**Which of the crystals that contain gallium has the wanted effective electron mass**

Which of these 9 crystals that contain gallium has an effective electron mass of 0.110 mₑ, within 0.010 mₑ? I answered this with TPSS calculations in VASP, one candidate after another. Before these calculations I relaxed the structures with PBE. The minimum direct gap of each candidate is known from earlier calculations:

| candidate | minimum direct gap (eV) |
|---|---|
| Zn3Ga2O6 (R3m) | 0.93 |
| AlGaIn2P4 (R3m) | 0.96 |
| Al2Ga3As4P (R3m) | 1.02 |
| Al3GaB2N6 (P3m1) | 3.31 |
| MgScGaO4 (R3m) | 3.25 |
| AlGa2InAs4 (Cm) | 0.39 |
| Al4GaInN6 (Cm) | 2.27 |
| LuAl2GaO6 (R3) | 4.31 |
| AlGaInAs3 (Imm2) | 0.44 |

The choice is guided by earlier results for crystals that contain gallium, where a larger minimum direct gap has mostly come with a larger effective electron mass.

I start with Al3GaB2N6, which gives 0.429 mₑ. That is too high, so I take a crystal with a smaller minimum direct gap: AlGa2InAs4, with 0.39 eV. It gives 0.031 mₑ. Going by a straight line through the last two results, the target lies near a minimum direct gap of 0.97 eV. The closest remaining candidate is AlGaIn2P4, at 0.96 eV, which gives 0.108 mₑ. That matches the target of 0.110 mₑ, so the search ends here after three runs.